This search goes through 10 crystals of space group I4/mmm to find one with a maximum zone-centre phonon frequency without LO shift of 262.8 cm⁻¹, within 20.0 cm⁻¹. Candidates are calculated one by one with PET-OMat-S, using UPET 0.3.1. The following table gives the volume per atom of the candidates, taken from earlier calculations.

<table>
<tr><th>candidate</th><th>volume per atom (Å³)</th></tr>
<tr><td>YZn4Al8</td><td>17.11</td></tr>
<tr><td>SrLaBi</td><td>37.13</td></tr>
<tr><td>Ba2Ca3As2O2</td><td>25.36</td></tr>
<tr><td>Sc5In2N7</td><td>11.99</td></tr>
<tr><td>ScAu2</td><td>18.70</td></tr>
<tr><td>CoIr2Si6</td><td>14.70</td></tr>
<tr><td>Sr3Rh2S7</td><td>21.78</td></tr>
<tr><td>BaAu2Se2</td><td>25.13</td></tr>
<tr><td>Hf2Nb2VN5</td><td>10.96</td></tr>
<tr><td>Fe2Pd3</td><td>14.46</td></tr>
</table>

Among crystals of space group I4/mmm, a larger volume per atom mostly goes with a lower maximum zone-centre phonon frequency without LO shift, as earlier results show. We use this to choose among the candidates. The first candidate is Sr3Rh2S7. Its maximum zone-centre phonon frequency without LO shift comes out as 358.1 cm⁻¹. The value exceeds the target, so a crystal with a larger volume per atom comes next. For Ba2Ca3As2O2, with 25.36 Å³, the result is 349.9 cm⁻¹. Too high. Following the rule of thumb, we pick SrLaBi, with a larger volume per atom of 37.13 Å³. The result is 105.6 cm⁻¹. The search stops after three runs without a result. According to the results so far and the guiding rule, the volume per atom of the wanted crystal should lie between 25.36 Å³ and 37.13 Å³. No candidate left untried lies within this interval. The closest value came from Ba2Ca3As2O2: 349.9 cm⁻¹.